Which of 15 crystals of space group R3m has a density of 6.26 g/cm³ within 0.20 g/cm³? Candidates calculated in turn with PBE using SIESTA.

Mean atomic mass is available for every candidate:

| candidate | mean atomic mass (u) |
|---|---|
| In2AsP | 84 |
| Al3In2Sb5 | 92 |
| Al4SbP3 | 40 |
| Ga2SbP | 73 |
| SnGeSiC | 58 |
| TaNbV3Mn | 80 |
| V2MnCoSb2 | 77 |
| AlInBi2 | 140 |
| MgCu4S5 | 44 |
| NaCNO | 16 |
| ZnSiP2 | 39 |
| Al2Cd4AgIr | 100 |
| Ga6BSb7 | 92 |
| GaIn3Sb4 | 113 |
| K2ZrAlBO6 | 28 |

For crystals of space group R3m, earlier results give a trend: where the mean atomic mass is higher, the density is mostly higher. The choice of candidates follows this.

The first candidate, NaCNO, gives 1.83 g/cm³.

To bring the result up, Al3In2Sb5 is calculated next, with a higher mean atomic mass of 92 u. It gives 4.63 g/cm³.

Linear estimate: mean atomic mass about 136 u. Closest remaining candidate AlInBi2 (140 u): 6.29 g/cm³.

This crystal fits. No further candidates checked.